To identify which of 9 films that contain gallium reaches an electron affinity of 4.155 eV within 0.030 eV, the electron affinity is calculated candidate by candidate with SCAN as implemented in GPAW 26.7.0. The geometries used here had been obtained beforehand by relaxation with PBE.

As a starting point, the band gap of each candidate, as determined in earlier calculations, is shown below.

```
candidate          crystal structure                    film  band gap (eV)
Ga3AsP2(010)                    Imm2                  17.8 Å          1.198
AlGa2As3(11-20)                 P3m1                   8.1 Å          1.336
GaIn2N3(100)                   I-4m2                   5.2 Å          0.617
AlGa2As2P(11-20)                P3m1                   8.0 Å          1.420
Al2Ga3AsP4(100)                 Imm2                   7.9 Å          1.616
Ga3AlAs4(010)                     Cm                  10.2 Å          1.526
GaInN2(100)                   Pmn2_1                  10.2 Å          1.019
Ga4In2SbAsP4(100)                  –  8 Å, Sb at the surface          1.357
Al3GaAs3P(010)                    Cm                   8.0 Å          1.458
```

In earlier results for films that contain gallium, crystals with a larger band gap were mostly found to have a smaller electron affinity, and this was taken into account in choosing the next candidate. Calculation of GaIn2N3(100) as the first candidate yields 4.768 eV. This result is too high, so a crystal with a larger band gap is taken next: Ga3AsP2(010), with a band gap of 1.198 eV. It gives 4.165 eV. This crystal is therefore the one that was sought, and the search was concluded after two runs.